Which of 13 crystals that contain titanium has a formation energy of -0.58 eV/atom, within 0.10 eV/atom? This is answered by calculating the formation energy of one candidate at a time, with LDA in Quantum ESPRESSO. For each candidate, the mean nearest-neighbour distance is already known from previous calculations. These values are listed below.

\begin{tabular}{lr}
\hline
candidate & mean nearest-neighbour distance (Å) \\
\hline
TiTa2 (Cmcm) & 2.7809 \\
TiSi (Cmcm) & 2.4363 \\
Ti3Cr3S (Cm) & 2.2747 \\
SrCaTi2O6 (P4/mmm) & 2.0737 \\
Ti3Al6CuPt2 (Imm2) & 2.6477 \\
Ti2Ru2AsP (P-6) & 2.4281 \\
Ti2VSi2 (P4/mbm) & 2.4250 \\
ZrTiO4 (P2\_1) & 1.9741 \\
HfTiGe2O8 (I-4) & 1.8152 \\
SrSc2TiO6 (R3) & 2.0160 \\
Ti3TaCo12 (R-3m) & 2.4655 \\
Ti2Nb2CN3 (I4/mmm) & 2.1308 \\
ZrTi4N5 (I4/mmm) & 2.0666 \\
\hline
\end{tabular}

Among crystals that contain titanium, earlier results suggest that a larger mean nearest-neighbour distance mostly goes with a higher formation energy. The search uses this to choose the next candidate.

The first candidate is SrCaTi2O6, and its formation energy comes out as -3.53 eV/atom. To bring the result up, the search picks a crystal with a larger mean nearest-neighbour distance: Ti3Al6CuPt2 (2.6477 Å). It gives -0.63 eV/atom. This is the crystal that was looked for, found after two runs.